Among 10 point defects in crystals that contain silver, we are looking for one with a change in volume per atom of 1.20 %, within 0.20 %. We compute the change in volume per atom for one crystal after another, using MACE-MPA-0+D3(BJ) in MACE.

From earlier calculations, we already know the distance to the site's neighbours of each candidate:

| candidate | crystal structure | defect | mean distance to neighbours (Å) |
|---|---|---|---|
| Cu3AgO2 | R-3m | Hg-doped, cell of 24 atoms | 2.51 |
| Cu2AgPS4 | I-42m | Mn-doped, cell of 32 atoms | 2.36 |
| AlAgS2 | I-42d | Ti-doped, cell of 32 atoms | 2.29 |
| FeAg2SnS4 | Fmm2 | Ge-doped, cell of 32 atoms | 2.29 |
| InAgS2 | Pna2_1 | Br-doped, cell of 32 atoms | 2.86 |
| InAgO2 | R-3m | Zn-doped, cell of 28 atoms | 2.14 |
| GaAgO2 | R-3m | Pb-doped, cell of 28 atoms | 2.30 |
| AgCl | rock salt | 12.5% S | 2.57 |
| ScAgP2S6 | P-31c | La-doped, cell of 40 atoms | 2.85 |
| In5AgSe4S4 | P-42m | Al-doped, cell of 28 atoms | 2.36 |

To choose the next candidate, we lean on earlier results for point defects in crystals that contain silver, which show that those with a larger distance to the site's neighbours mostly have a larger change in volume per atom.

Starting with Hg-doped Cu3AgO2, the change in volume per atom is 2.66 %. The result exceeds the target. The next choice, Pb-doped GaAgO2, has a smaller distance to the site's neighbours of 2.30 Å and gives 1.33 %. That matches the target of 1.20 %, and we can stop after two runs.